# Screening crystals that contain antimony for a target formation energy

Among 8 crystals that contain antimony, a crystal with a formation energy of -0.320 eV/atom, within 0.060 eV/atom, is sought. The candidates are calculated individually with BEEF-vdW in VASP.

For each candidate, the volume per atom has already been calculated. These values are as follows.

```
candidate,structure,volume per atom (Å³)
Sb2SeO2,I4/mmm,17.7
AlIn4Sb5,R3m,35.9
Ga4SbP3,P6_3mc,23.1
Ti2CoRuSb2,R3m,18.4
Al2SbAs,P-6m2,21.3
Sr2Sb2S3O2,C2/m,22.8
NaBeSb,P6_3/mmc,23.6
LuSbO4,I4_1/a,12.7
```

Previous calculations on crystals that contain antimony show that a higher formation energy is mostly found together with a larger volume per atom. The next candidate is chosen with this in mind.

Calculation begins with Sr2Sb2S3O2, which gives -1.641 eV/atom.

The result is too low, so a crystal with a larger volume per atom is taken next: AlIn4Sb5, with a volume per atom of 35.9 Å³. It gives -0.103 eV/atom.

The value lies above the target. Moving to a smaller volume per atom, the next choice is NaBeSb (volume per atom: 23.6 Å³), with the result -0.148 eV/atom.

The last value being too high, Ga4SbP3 follows, with a smaller volume per atom of 23.1 Å³. It returns -0.310 eV/atom.

This crystal therefore meets the requirement, and the search concludes after four runs.